### Screening crystals of space group F-43m that contain palladium for a target density

The question is which of 10 crystals of space group F-43m that contain palladium reaches a density of 9.5 g/cm³ within 0.2 g/cm³. Calculations with PBEsol in VASP 6.6.1 address one candidate at a time.

Known mean atomic mass for all candidates:

```
candidate  mean atomic mass (u)
SrCdCuPd                   92.5
LiTiAlPd                   47.1
Mg2AlPd                    45.5
HfPd5                     118.4
ZrPd5                     103.9
AgPd2Sn                   109.9
TiInAgPd                   94.2
TiPd5                      96.7
LiCdPdSn                   86.1
LiDyPd4                    99.2
```

Guide for the choice: in earlier results on crystals of space group F-43m that contain palladium, those with a higher mean atomic mass mostly had a higher density. Candidate 1, TiPd5: density 10.4 g/cm³. Above target. SrCdCuPd, whose mean atomic mass is lower at 92.5 u, gives 7.6 g/cm³. That is too low. Next comes a crystal with a higher mean atomic mass: TiInAgPd, at 94.2 u. It gives 9.4 g/cm³. This crystal matches the target of 9.5 g/cm³. The search ends after three runs.